# Adjusting pressure to reach a given lattice parameter a in CuIrMo2 (Pmm2)

At which pressure does CuIrMo2 (Pmm2) have a lattice parameter a of 2.7054 Å, within 0.0010 Å? This is determined with PBEsol calculations in VASP. The available settings are limited to 0, 2, 4, 6 and 8 GPa. No other values can be run.

The first run, at 4 GPa, gives 2.6929 Å. Pressure usually shortens the lattice parameters. As the value is too low, 0 GPa is the next setting to try. It gives 2.7050 Å. That meets the target within the tolerance. The search stops here after two runs.